### Strain along [001] under uniaxial stress needed for a given minimum direct gap in ScInN2 (P4/mmm)

Calculations with PBEsol, run in the unnamed code, were used to find the strain along [001] under uniaxial stress that brings the minimum direct gap of ScInN2 (P4/mmm) to 0.871 eV, allowing a deviation of 0.006 eV. For this question the available runs cover 0, +1, +2 and +3 % only.

The opening run is made at 0 % and comes out at 0.910 eV. Too high at the extreme setting, so the next run moves inward. At +2 % the result is 0.826 eV.

Taking a straight line through the previous two runs, the target falls at about +0.9 %, and the closest setting that can be used, +1 %, produces 0.869 eV. This result lies within the tolerance, and the search ends.